Among 10 crystals that contain selenium, we search for one whose minimum direct gap equals 1.130 eV to within 0.030 eV. Each candidate is calculated in turn with rev-vdW-DF2 in VASP. As a starting point, the following table gives the volume per atom of each candidate, taken from earlier calculations.

| candidate | structure | volume per atom (Å³) |
|---|---|---|
| Ga2SeS | Imm2 | 23.38 |
| InSe | C2/m | 26.70 |
| W4Te7Se | Cm | 24.89 |
| In2SeS | P-6m2 | 28.37 |
| WMoSeS3 | P3m1 | 18.54 |
| MoSeS | Pm | 19.19 |
| KLiSe | P4/nmm | 24.19 |
| WMo3Te6Se2 | Pm | 24.21 |
| AgBiP2Se6 | R-3 | 25.52 |
| ZrSn4Se2S8 | P3m1 | 23.54 |

For crystals that contain selenium, earlier results indicate that the minimum direct gap is mostly smaller where the volume per atom is larger. This relation helps in choosing which candidate to try. The search starts with ZrSn4Se2S8, whose minimum direct gap is found to be 1.000 eV. That falls short of the target, which points to a smaller volume per atom. The next candidate is Ga2SeS (23.38 Å³), and it yields 1.061 eV. Being below the target, this result leads us to MoSeS, which has a smaller volume per atom of 19.19 Å³. The calculation returns 1.122 eV. The search thus ends with this crystal, which matches the target of 1.130 eV within the tolerance. In total it took three runs.